# Finding a target band gap among crystals that contain copper

Which of 11 crystals that contain copper has a band gap of 10.045 eV, within 0.070 eV? To find out, the band gap is calculated for one candidate at a time with Hartree-Fock in VASP 6.6.1. The structures used here were not relaxed with the same method but had been relaxed beforehand with r2SCAN.

The following table gives the known mean atomic mass of each candidate.

| candidate | structure | mean atomic mass (u) |
|---|---|---|
| In4Cu4Se7S | Imm2 | 81.1 |
| InCuSe2 | I-42d | 84.1 |
| Al4Cu4Se7S | Imm2 | 59.2 |
| Sc4Cu4Se7S | Imm2 | 63.7 |
| CuInS2 | I-42d | 60.6 |
| ZnCdCu4Ge2Se8 | Amm2 | 75.6 |
| ZnCu2GeSe4 | I-42m | 72.6 |
| CdCu2GeSe4 | I-42m | 78.5 |
| CuAsN2 | I-42d | 41.6 |
| Lu4Cu4Se7S | Imm2 | 96.2 |
| InCuTe2 | I-42d | 108.4 |

For crystals that contain copper, earlier results suggest that the mean atomic mass and the band gap tend to move in opposite directions: a higher mean atomic mass mostly comes with a smaller band gap. This guides the choice of candidates.

We start with Sc4Cu4Se7S, for which the calculation gives 8.724 eV.

That result is too low, so a crystal with a lower mean atomic mass comes next: CuAsN2, whose mean atomic mass is 41.6 u. It gives 10.023 eV.

This crystal is therefore the one the search was looking for.